# Finding a crystal with a target maximum zone-centre phonon frequency without LO shift among crystals of space group P4/mmm

The aim was to find, among 10 crystals of space group P4/mmm, a crystal whose maximum zone-centre phonon frequency without LO shift is 414.8 cm⁻¹ to within 9.0 cm⁻¹. Each candidate was calculated separately using PET-OMat-S in UPET 0.3.1. Earlier calculations provide the mean nearest-neighbour distance for every candidate, as shown in the following table.

```
candidate   mean nearest-neighbour distance (Å)
Al4CuIr                                   2.556
SrCoCO2                                   2.075
MnFe2Pd3                                  2.687
Mn6Ni2CN                                  2.080
TiNbRu2                                   2.682
V2FeRu                                    2.531
TiFe2Mo                                   2.534
Ba2AlAsSe6                                2.768
Ni3PtGe4                                  2.598
Zn2CoAu                                   2.582
```

For crystals of space group P4/mmm, previous results indicate that the mean nearest-neighbour distance and the maximum zone-centre phonon frequency without LO shift tend to move in opposite directions: where the mean nearest-neighbour distance is larger, the maximum zone-centre phonon frequency without LO shift is mostly lower. This informs the order of candidates.

1. The first candidate is Ni3PtGe4, with a calculated maximum zone-centre phonon frequency without LO shift of 201.0 cm⁻¹.
2. Since the result is below the target, I chose a crystal with a smaller mean nearest-neighbour distance, namely Mn6Ni2CN (2.080 Å), which gave 692.4 cm⁻¹.
3. That is too high, so the next candidate should have a larger mean nearest-neighbour distance: TiFe2Mo, at 2.534 Å. It gave 302.1 cm⁻¹.
4. The value is too low. Moving to a smaller mean nearest-neighbour distance, the next candidate was V2FeRu, with 2.531 Å, and it gave 305.8 cm⁻¹.

I have to report that the search did not turn up the crystal. From the data collected so far, and following the selection rule, its mean nearest-neighbour distance ought to lie between 2.080 Å and 2.531 Å. No candidate that has not yet been tried sits in that window. For reference, the closest result was 305.8 cm⁻¹ for V2FeRu.